We want to find the strain along [001] under uniaxial stress at which ZrTi3N4 (C2/m) has a uniaxial stress of -5.202 GPa, give or take 0.500 GPa. To find it, we run PBE calculations in VASP 6.6.1. The available settings are limited to -1.5, -0.75, +0.75 and +1.5 %.

Our first try is at +0.75 %, which gives 2.656 GPa.
Our current value is too high, and more stretching needs more tensile stress. The search therefore moves to -1.5 %, which gives -5.516 GPa.
This lies within the tolerance around the target of -5.202 GPa, and the search stops after two runs.